At what thickness of a film with (111) faces does Mg2C (antifluorite) have a band gap of 0.864 eV, to within 0.010 eV? I find out with calculations in GPAW, using WC. Before these calculations I relaxed the crystal structures with a different method, HSE06. The available settings are limited to 9.4, 12.5, 15.7 and 18.8 Å. No other settings can be run.

The run at 12.5 Å comes first and gives 0.782 eV. This lies too low, but from one point I cannot tell which way the setting should move. A second run at 18.8 Å gives 0.890 eV. The target lies between the results at 12.5 Å and 18.8 Å, so I run next at 15.7 Å, between the two. It gives 0.860 eV. With this value inside the tolerance, the search is complete after three runs.